The aim is to find the pressure at which CuSn3 (C2/m) has a volume per atom of 20.7 Å³, to within 0.1 Å³. Calculations use LDA in SIESTA. The available runs cover 0, 2, 4 and 6 GPa and no other settings.

A first run at 0 GPa yields 22.2 Å³.

Setting 2 GPa is tried next and gives 21.7 Å³. The choice follows from the last result being too high, since pressure lowers the volume per atom.

From the last two runs, a linear estimate gives 6.0 GPa. At 6 GPa, the closest available setting, the result is 20.7 Å³.

This is within the tolerance, so the search stops here.